### Which of the crystals of three elements comes closest to the wanted shear modulus

Which of 13 crystals of three elements has a shear modulus of 9.11 GPa, within 1.00 GPa? The shear modulus is calculated with PET-OMat-S+D3(BJ) in UPET, one candidate at a time.

The table lists the volume per atom of each candidate, taken from earlier calculations.

```
candidate  structure  volume per atom (Å³)
Ga4Te5Se          P1                29.923
Cd2As3P           C2                24.083
ScAlCl6           R3                23.989
AlIn3N4        P-43m                14.227
Al2SbAs          R3m                25.875
WSeS           P-6m2                18.750
Al3Ga5Se8       P3m1                24.476
BaSbBr          Fdd2                38.153
ZnCdTe2         P3m1                31.387
In2AsP           R3m                27.047
HfSnS4          P3m1                22.244
MgZnO2          P3m1                12.009
SnSO           P2_13                15.834
```

Earlier results for crystals of three elements show that those with a larger volume per atom mostly have a lower shear modulus. This guides the choice. Starting with Al3Ga5Se8, the result is 17.88 GPa. A value above the target calls for a larger volume per atom. The choice is In2AsP, whose volume per atom is 27.047 Å³, and its result is 27.89 GPa. Contrary to the expected tendency, In2AsP lies further from the target than before. The volume per atom alone does not decide the outcome, and the search goes on. To bring the value down, a candidate with a larger volume per atom is taken: ZnCdTe2, at 31.387 Å³. The result is 15.11 GPa. To bring the value down, a candidate with a larger volume per atom is taken: BaSbBr, at 38.153 Å³. The result is 9.65 GPa. This crystal fulfils the condition. The search ends after four runs.